### Cu2AuSn (Amm2): matching a target strain normal to the plane by varying the biaxial strain in the (001) plane

The question was at which biaxial strain in the (001) plane the strain normal to the plane of Cu2AuSn (Amm2) reached -1.6 %, within 0.2 %. We answered it with PET-OMat-S calculations in UPET. The available settings were -1, -0.5, +0.5 and +1 %. No others could be used.

We started at -1 %. The result was 1.9 %.

A crystal that is stretched in a plane usually gets thinner across it. The value so far was too high, so this fixed the side to search. We ran -0.5 % and obtained 0.9 %.

The last step went the right way but not far enough. The next run was at +1 %. It gave -1.7 %.

That met the tolerance. The search was over after three runs.